I want to find which of the 9 crystals that contain magnesium reaches a formation energy of -0.6672 eV/atom, within 0.0800 eV/atom. To answer this I calculate one candidate at a time with PBE in CP2K.

I collected the mean nearest-neighbour distance of the candidates from earlier calculations in the following table.

```
candidate  structure  mean nearest-neighbour distance (Å)
MgSiO3          C2/c                               1.7129
CaMg2CdS4         Cm                               2.5284
Mg2PbSe2S      P-3m1                               2.8059
MgGaHC        P4/mmm                               2.2111
MgZnAl4O8      F-43m                               1.9404
Y2MgAlIr2       Pmma                               2.7900
MgZnSe2         R-3m                               2.7187
MgSc2SnO6      P-6m2                               2.0311
MgPt           P2_13                               2.6868
```

For crystals that contain magnesium, earlier results link a larger mean nearest-neighbour distance to a higher formation energy in most cases. That guided which candidate I took.

I began with MgSiO3. Its formation energy comes out as -2.6908 eV/atom.

The value lies below the target, which points to a larger mean nearest-neighbour distance. The next candidate is CaMg2CdS4, with 2.5284 Å, and it yields -1.3046 eV/atom.

Below the target, so next comes Y2MgAlIr2, whose mean nearest-neighbour distance is larger at 2.7900 Å. It gives -0.6399 eV/atom.

This crystal meets the criterion, so I stopped after three runs.